Here is the search for a band gap of 0.98 eV, within 0.10 eV, among 13 crystals that contain gallium. Each candidate was calculated in turn with PBEsol in Quantum ESPRESSO.

I have listed the volume per atom for every candidate below, as known from earlier calculations.

```
candidate	volume per atom (Å³)
ScGaHgO4 (R3m)	12.5
AlGaP2O8 (C2)	14.5
Ga3In3As5N (Pm)	22.9
GaTlSeO (Pmm2)	22.1
GaInAs2 (Pmn2_1)	25.4
KGaTeO (Pmm2)	25.2
AlGaSe3 (Pmn2_1)	25.9
AlGa2InAsP3 (Pm)	22.1
GaIn5Bi6 (P-4m2)	28.6
Sr2NbGaO6 (Fm-3m)	12.2
Ga3As2P (P6_3mc)	21.8
Ga2Pt (antifluorite)	17.3
GaC2N (P222_1)	8.2
```

The guide here was a trend from earlier results for crystals that contain gallium, in which a larger volume per atom mostly comes with a smaller band gap.

Ga2Pt came first and gave 0.00 eV. With the result too low, ScGaHgO4 came next because of its smaller volume per atom (12.5 Å³). It gave 0.94 eV. That puts it within the tolerance, so I stopped the search with this crystal.